# The minimum direct gap of crystals of space group Pm compared with a target value

Sought: a crystal among 10 crystals of space group Pm whose minimum direct gap is 0.996 eV, within 0.020 eV. The minimum direct gap is obtained with LDA in SIESTA 5.4.2, for one candidate at a time. The following table lists the candidates together with their mean nearest-neighbour distance, taken from earlier calculations.

| candidate | mean nearest-neighbour distance (Å) |
|---|---|
| W3MoSe6S2 | 2.46 |
| Ge3SnSe3S | 2.56 |
| Ge2Sn2Se3S | 2.65 |
| Li2H2SO | 1.43 |
| Sn4SeS7 | 2.59 |
| Zn5HgTe6 | 2.64 |
| Mo4Te2Se3S3 | 2.48 |
| ZrWO5 | 1.89 |
| Mo4SeS7 | 2.40 |
| Cd4SeS3 | 2.50 |

The choice was guided by earlier results for crystals of space group Pm, in which the minimum direct gap is mostly smaller where the mean nearest-neighbour distance is larger.

The search begins with Li2H2SO, which gives 3.178 eV. With the result too high, Sn4SeS7 is taken next, as its mean nearest-neighbour distance of 2.59 Å is larger. It gives 0.856 eV. A straight line through the last two results puts the target at a mean nearest-neighbour distance of about 2.52 Å. Of the remaining candidates, Cd4SeS3 comes closest (2.50 Å), and it gives 1.007 eV. The target of 0.996 eV is matched within the tolerance by this crystal, and the search was closed after three runs.